The question here is at which biaxial strain in the (001) plane the volume per atom of Mg10GeBi (C2) reaches 22.97 Å³, within 0.03 Å³. We answer it with AM05 calculations in VASP. The available settings for this search are 0, +0.8, +1.6 and +2.4 %, so the answer has to be taken from these alone.

The initial setting is 0 %, and it gives 22.43 Å³. Because stretching a crystal usually gives it more volume, a result that is too low tells us which side of the range to try next. We therefore choose +1.6 % and obtain 22.80 Å³. From a straight line through the latest two values, the target falls at roughly +2.34 %. Running the nearest setting, +2.4 %, gives 22.97 Å³. This lies within the tolerance, which completes the search.

The runs are gathered below in the order they were performed.

\begin{tabular}{lr}
\hline
strain (\%) & volume per atom (Å³) \\
\hline
0 & 22.43 \\
1.6 & 22.80 \\
2.4 & 22.97 \\
\hline
\end{tabular}